The question is which of 11 crystals of space group Cm has a formation energy of −3.1442 eV/atom, within 0.0900 eV/atom. I calculated the formation energy for one candidate at a time, with PW91 in SIESTA. Each candidate's volume per atom is known from earlier calculations, as follows:

| candidate | volume per atom (Å³) |
|---|---|
| Mg3CdO4 | 13.49 |
| ScIn3O6 | 13.53 |
| Rb2K2Se3S3 | 32.11 |
| ZrTi7N4 | 12.96 |
| ScAl3O6 | 10.55 |
| BaPbSO5 | 17.51 |
| Al4As3P | 23.06 |
| Hf2TiNbO8 | 14.01 |
| BaSrHfTiO6 | 13.57 |
| AlInO3 | 11.57 |
| Li4SiGeO6 | 10.65 |

I went by a trend seen in earlier results for crystals of space group Cm. Those with a larger volume per atom mostly have a higher formation energy. The search began with Rb2K2Se3S3. That gives −0.9204 eV/atom. The value is too high. Next came BaPbSO5, with a smaller volume per atom of 17.51 Å³. That gives −1.8434 eV/atom. Too high, so I picked ScAl3O6, whose volume per atom is smaller at 10.55 Å³. Its result is −3.1811 eV/atom. That settles it, after three runs in total.